At which biaxial strain in the (001) plane does the density of TiW2 (Cmmm) come to 14.204 g/cm³, within 0.020 g/cm³? We answer this with PBE calculations in the unnamed code. The search is limited to the settings -1.5, -0.75, 0, +0.75 and +1.5 %.

We start at 0 %. The result is 14.284 g/cm³. The value so far is too high. We know that stretching a crystal usually lowers its density. The next setting is therefore +0.75 %. It gives 14.194 g/cm³. This is within the tolerance. The search ends.